To find the share of In replaced by Al that gives GaIn4As2P3 (Cm) a band gap of 0.615 eV within 0.050 eV, I ran MS2 calculations in GPAW 26.7.0. The structures used here were relaxed beforehand with PBEsol. The setup allows runs at 25, 50, 75 and 100 % and at no other settings.

The first run, at 50 %, gives 1.098 eV. Too high. One point does not tell which way to move, so the next run is at 75 % and gives 1.381 eV. A straight line through the last two runs reaches the target at about 7 %. The nearest available setting is 25 %, which gives 0.613 eV. That is close enough to 0.615 eV, so no further runs are needed.